Which of 8 single layers that contain bromine has a band gap of 2.09 eV, within 0.08 eV? To find out, we calculate the band gap of one candidate after another with LDA in the unnamed code.

The following table lists the mean nearest-neighbour distance of each candidate, taken from earlier calculations.

\begin{tabular}{lr}
\hline
candidate & mean nearest-neighbour distance (Å) \\
\hline
MgHgBr4 & 2.670 \\
PbIBr & 3.050 \\
NiBr2 & 2.463 \\
PdBr2 & 2.572 \\
MnBr2 & 2.619 \\
MgZnBr4 & 2.586 \\
MgMnBr4 & 2.622 \\
Pb4I7Br & 3.114 \\
\hline
\end{tabular}

Among single layers that contain bromine, a larger mean nearest-neighbour distance has mostly gone together with a larger band gap in earlier results. The search uses this as a guide. The first candidate is MnBr2, and its band gap comes out as 0.85 eV. To bring the value up, we go to a larger mean nearest-neighbour distance. The candidate PbIBr, at 3.050 Å, gives 2.23 eV. To bring the value down, we go to a smaller mean nearest-neighbour distance. The candidate MgHgBr4, at 2.670 Å, gives 2.04 eV. Since this is within the tolerance of the target, no further crystals need to be examined.